Screening crystals that contain rubidium for a target band gap

One by one, 8 crystals that contain rubidium can be calculated with rVV10 in VASP. The question is which of them has a band gap of 0.936 eV, within 0.100 eV. These calculations start from structures that had already been relaxed with PBE. For each candidate, the table below gives its mean atomic mass, which is known beforehand.

| candidate | mean atomic mass (u) |
|---|---|
| CsRbLi4I6 (C2/m) | 83.96 |
| CsRbLi4Br6 (C2/m) | 60.46 |
| CsRbLi4Cl6 (C2/m) | 38.24 |
| Rb2MnS2 (Ibam) | 58.00 |
| Rb2SnO2 (P2_12_12_1) | 64.33 |
| Rb2MnTe2 (Ibam) | 96.21 |
| Rb2MnSe2 (Ibam) | 76.76 |
| Rb2PtF6 (P-3m1) | 53.33 |

Among crystals that contain rubidium, a higher mean atomic mass has mostly gone with a smaller band gap in earlier results, and the search uses this to pick candidates. For Rb2SnO2, the first candidate, the result is 2.076 eV. The result is too high. Aiming lower, we pick a candidate with a higher mean atomic mass, namely Rb2MnSe2 with 76.76 u, and obtain 0.926 eV. This crystal meets the target, and the search stops here.